The aim is to find the biaxial strain in the (001) plane at which Cd3SnTe2Se2 (C2/m) reaches a density of 6.995 g/cm³, to within 0.010 g/cm³. We use PET-OMAD-S calculations, run in UPET. Calculations are only available at the following settings: -1, 0, +1 and +2 %.

To begin with, we calculate at 0 % and get 7.073 g/cm³.

The value so far is too high. Since stretching a crystal usually lowers its density, the next setting to try is +2 %, which gave 6.910 g/cm³.

A straight line through the last two runs reaches the target at about +1.0 %. The nearest available setting is +1 %, which gives 6.993 g/cm³.

That falls within the tolerance, which finishes the search after three runs.